The question is which of 10 crystals that contain yttrium has a formation energy of -1.8002 eV/atom, within 0.1000 eV/atom. The formation energy is calculated for one candidate at a time with PBE in VASP.

The table below lists the mean nearest-neighbour distance for each candidate, taken from earlier calculations.

```
candidate  structure  mean nearest-neighbour distance (Å)
YInO3           C2/m                                2.157
YInSb2N4        Pmm2                                2.274
YNi        CsCl type                                2.931
YHfNbAl         Pmm2                                3.004
YZnPb           Imma                                2.993
Y2AgGe2       P4/mbm                                2.761
NdYO3           P3m1                                2.323
LaYAl6         P-6m2                                2.864
YAlB2N4           Pm                                1.626
KYPt2As2        Pmm2                                2.695
```

For crystals that contain yttrium, earlier results show that the formation energy is mostly higher where the mean nearest-neighbour distance is larger, so the search follows that trend.

The first candidate is Y2AgGe2, and its formation energy comes out at -0.7335 eV/atom. That is too high, so the next candidate should have a mean nearest-neighbour distance that is smaller: NdYO3, with 2.323 Å. It gives -3.4206 eV/atom. From a straight line through the last two points, the target should lie at a mean nearest-neighbour distance of around 2.587 Å. KYPt2As2, at 2.695 Å, is the closest of those left and gives -0.7426 eV/atom. Unfortunately this one ends without a hit. Every result so far, read together with the rule that steered the search, points to a mean nearest-neighbour distance between 2.323 Å and 2.695 Å, and none of the candidates we haven't tried yet lies in that range. For the record, KYPt2As2 came closest to -1.8002 eV/atom with -0.7426 eV/atom.